For ZrAl3 (I4/mmm), the biaxial strain in the (001) plane is varied until the mean nearest-neighbour distance is 2.82 Å within 0.01 Å. All runs use SevenNet-l3i5 in SevenNet. The available settings are limited to -2, -1, 0, +1 and +2 %.

First run at 0 %: 2.84 Å. The value so far is too high. Since stretching a crystal usually moves its atoms apart, the next run uses −1 %, which gives 2.81 Å. The result is within the tolerance, and the search stops. Between the runs, 2.82 Å is reached at about −0.67 % by interpolation.